For Cd3SnS4 (Cmmm), the lattice parameter a should come to 7.7211 Å, within 0.0010 Å, and the task is to find the share of S replaced by As that does this. Calculations are made with PBEsol in GPAW 26.7.0. Runs are possible only at the following settings: 0, 6.25, 12.5 and 25 %.

First run: at 25 %, the value is 7.7639 Å. The value from the first run, taken at an end of the range, was too high. The settings left to try all lie on the same side of it. Of these, 12.5 % is next, with a result of 7.7442 Å.

The last step went the right way but not far enough, so the next run is at 0 %. It gives 7.7210 Å. This lies within the tolerance of the target, so the search ends here. An interpolation between runs gives about 0.05 % for exactly 7.7211 Å.